**Among films with (001) faces that contain cobalt, a crystal with the right density of states near the Fermi level**

This search aims to find which of 14 films with (001) faces that contain cobalt reaches a density of states near the Fermi level of 1.001 states/eV per atom, to within 0.030 states/eV per atom. The calculations use PBEsol in Quantum ESPRESSO, one crystal after another. Each candidate's mean nearest-neighbour distance has been calculated before, and those values are collected below.

| candidate | crystal structure | film | mean nearest-neighbour distance (Å) |
|---|---|---|---|
| Co5Pt(001) | P2/m | 18.4 Å | 2.446 |
| MnFe2Co2(001) | C2/m | 4.4 Å | 2.332 |
| CoNi2Si3(001) | – | 8 Å, Co at the surface | 2.243 |
| LaAl4Co(001) | Pmma | 6.9 Å | 2.554 |
| Al2CoNi(001) | P2_1 | 4.6 Å | 2.340 |
| MnCoSi(001) | Pnma | 10.2 Å | 2.296 |
| Co2Cu3(001) | Immm | 12.2 Å | 2.412 |
| Mn2Co(001) | Fmmm | 6.0 Å | 2.390 |
| Co2PtRh(001) | – | 9 Å, Rh at the surface | 2.527 |
| MnCoMoB4(001) | – | 12 Å, Mn at the surface | 1.936 |
| Fe4Co(001) | I4/mmm | 14.1 Å | 2.417 |
| Mn2CoO3(001) | Immm | 13.4 Å | 2.083 |
| FeCoMoB4(001) | – | 12 Å, Fe at the surface | 1.932 |
| CoPd(001) | C2/m | 4.4 Å | 2.470 |

In earlier calculations on films with (001) faces that contain cobalt, a larger mean nearest-neighbour distance has mostly been accompanied by a higher density of states near the Fermi level, which gives the search a sensible direction.

The first candidate is Mn2CoO3(001), and its density of states near the Fermi level comes out at 0.665 states/eV per atom. The result falls short, which calls for a crystal with a larger mean nearest-neighbour distance. The choice falls on MnCoSi(001), at 2.296 Å, and the calculation gives 0.826 states/eV per atom. Drawing a straight line through the two latest results suggests a mean nearest-neighbour distance of roughly 2.528 Å. The nearest remaining candidate is Co2PtRh(001), at 2.527 Å, which yields 1.139 states/eV per atom. A straight line through the last two results puts the target at a mean nearest-neighbour distance of about 2.425 Å. Of the crystals left, Fe4Co(001) comes closest with 2.417 Å, and it gives 1.010 states/eV per atom. This is within the tolerance of the target value, so this crystal is the answer.